This search concerns Si2GeSn (P3m1): which biaxial strain in the (0001) plane brings its volume per atom to 25.1 Å³, within 0.1 Å³? Each run is a calculation with GFN1-xTB in tblite. The available settings are limited to -3, -1.5, 0, +1.5 and +3 %, and no runs can be made at other values.

A first run is made at +1.5 %. It gives 25.6 Å³. It is known that stretching a crystal usually gives it more volume. With the current value too high, this points to −1.5 % as the next setting, which gives 24.6 Å³. The last two runs, joined by a straight line, point to about 0.0 %. At 0 %, the nearest setting available, the result is 25.1 Å³. This agrees with the target of 25.1 Å³ within the tolerance. The search stops.